Finding the pressure that gives Zn2HgSn (F-43m) a chosen lattice parameter a

We want the pressure that brings the lattice parameter a of Zn2HgSn (F-43m) to 6.857 Å, to within 0.006 Å. Calculations with PBE in SIESTA 5.4.2 are used to find it. Only the settings 0, 1, 2, 3 and 4 GPa can be used for runs.

Our first setting is 1 GPa. The result is 6.876 Å.

The next run uses 2 GPa. It was chosen because the value so far is too high and because pressure usually shortens the lattice parameters. The result is 6.854 Å. The result is within the tolerance, which ends the search.